Among 12 crystals of four elements, one with a volume per atom of 15.3 Å³ ± 0.7 Å³ is sought. Each candidate is calculated in turn, using MS0 in VASP 6.6.1.

The mean atomic mass of each candidate is already known:

| candidate | mean atomic mass (u) |
|---|---|
| CsZn4Bi2As (P4/mmm) | 110.91 |
| ZrHfN2O (I4mm) | 62.75 |
| Ga3SbAsP (Imm2) | 72.80 |
| Al4GeSb2Te (I-42m) | 68.96 |
| Sr2SiGeO6 (Fm-3m) | 37.19 |
| In2AgAsSe2 (I-4m2) | 95.06 |
| GaB2SbP2 (P3m1) | 45.84 |
| SiSnPb2P4 (I-4) | 85.64 |
| NaInCd2Se4 (I-42m) | 84.81 |
| InAgHg2Te4 (I-42m) | 141.78 |
| K2TaNbO6 (R3m) | 44.80 |
| B3SbAsP (Imm2) | 43.35 |

The choice relies on earlier results for crystals of four elements: where the mean atomic mass is higher, the volume per atom is mostly larger.

The first candidate is ZrHfN2O, with a volume per atom of 17.4 Å³. Above target. K2TaNbO6, whose mean atomic mass is lower at 44.80 u, gives 13.0 Å³. The last two results, joined by a straight line, place the target near a mean atomic mass of 54.18 u. GaB2SbP2, with 45.84 u, is closest of those left. Result: 16.6 Å³. The search ended without a match. The results so far and the search rule place the wanted mean atomic mass between 44.80 u and 45.84 u. No untried candidate falls in that range. The closest result was for GaB2SbP2, at 16.6 Å³.